The biaxial strain in the (001) plane required for the strain normal to the plane of AlGa3In2N6 (Pm) to reach 0.3 %, within a tolerance of 0.1 %, is located by a series of PET-OMat-S runs in UPET 0.3.1. Calculations were restricted to -1.5, -0.75, +0.75 and +1.5 %.

An initial run at +0.75 % yields -0.3 %. Because a crystal that is stretched in a plane usually gets thinner across it and the current value was too low, -1.5 % was chosen for the next run, giving 0.6 %. The target is estimated at roughly -0.75 % by a straight line through the last two points. The calculation is performed at the nearest available setting, -0.75 %, giving 0.3 %. The result falls within the tolerance, and the search was terminated at this point.